Searching crystals that contain scandium for a chosen effective electron mass

The task: find, among 9 crystals that contain scandium, a crystal whose effective electron mass equals 1.38 mₑ to within 0.04 mₑ. HISS calculations in the unnamed plane-wave code handle one candidate at a time.

We start from the band gap of the candidates, which earlier calculations provide and the following table shows.

| candidate | band gap (eV) |
|---|---|
| ScSbO3 (R3m) | 5.3 |
| GdYSc2O6 (Pmn2_1) | 7.2 |
| Y2Sc2InN5 (C2/m) | 2.3 |
| Sc2Ga2InN5 (C2/m) | 3.8 |
| ScCuTe2 (I-42d) | 2.2 |
| ScGaO3 (R-3c) | 6.7 |
| Sc2TaN3O (Immm) | 1.5 |
| LuScV2O8 (I-4m2) | 5.2 |
| Sc2Al2InN5 (C2/m) | 3.7 |

We let earlier results guide the choice: for crystals that contain scandium, the effective electron mass is mostly larger where the band gap is larger. The search begins with Y2Sc2InN5 and obtains 0.37 mₑ. The result falls short of the target. Next comes GdYSc2O6, whose band gap is larger at 7.2 eV, and it yields 1.78 mₑ. Fitting a straight line to the last two results places the target at a band gap of about 5.8 eV. ScSbO3, at 5.3 eV, is the closest of those left, and its result is 0.57 mₑ. A linear estimate from the last two results suggests a band gap of roughly 6.6 eV. The closest remaining candidate is ScGaO3 (6.7 eV), which yields 1.37 mₑ. This meets the target 1.38 mₑ, so this crystal is the one we look for. The search ends after four runs.